# Determination of the isotropic strain yielding a specified pressure for HfN (rock salt)

For HfN (rock salt), the isotropic strain that brings the pressure to 21 GPa within 2 GPa was sought through calculations with PBEsol in the unnamed plane-wave code. Only the values -3, -2.5, -2, -1.5, -1, -0.5, +0.5, +1, +1.5, +2, +2.5 and +3 % can be sampled in the calculations.

A first run was made at +0.5 % and gave -4 GPa. The result up to this point was too low. This, together with the fact that compressing the lattice raises the pressure, led to -3 % being calculated next, and 32 GPa was obtained.

A linear estimate from the last two runs places the target near -1.93 %. The run was made at -2 %, the closest setting available, and gave 20 GPa. With this, the target was reached to within the tolerance after three runs in total.